Task: find the biaxial strain in the (0001) plane at which the volume per atom of Hf3Ti2Ga3 (P6_3/mcm) reaches 17.456 Å³, within 0.040 Å³. Each trial is a PBEsol calculation in the unnamed code. Keep in mind that calculations are possible at -1.6, -0.8, 0, +0.8 and +1.6 % only.

The first run, at +1.6 %, gives 18.016 Å³. So far the result is too high, and it is known that stretching a crystal usually gives it more volume. The search therefore continues with +0.8 % and obtains 17.864 Å³. The last two runs, joined by a straight line, point to about -1.35 %. At -1.6 %, the nearest setting available, the result is 17.253 Å³. A straight line through the last two runs reaches the target at about -0.80 %. The nearest available setting is -0.8 %, which gives 17.463 Å³. Since this is within the tolerance, no further runs are needed. In total the search took four runs.